Tuning the volume per atom of AlGaIn4As6 (Cm) by biaxial strain in the (001) plane

The question is at which biaxial strain in the (001) plane the volume per atom of AlGaIn4As6 (Cm) reaches 25.91 Å³, within 0.06 Å³. Calculations with r2SCAN in VASP answer it. Runs are available only at the following settings: -1.6, -0.8, 0, +0.8 and +1.6 %.

The first run, at 0 %, gives 26.48 Å³. It is known that stretching a crystal usually gives it more volume. The value reached so far is too high. The next run therefore uses −0.8 %. Its result is 26.20 Å³. Drawing a straight line through the last two results gives about −1.63 %. The closest setting available is −1.6 %. It yields 25.91 Å³. This value counts as a match for the target of 25.91 Å³. The search ends here.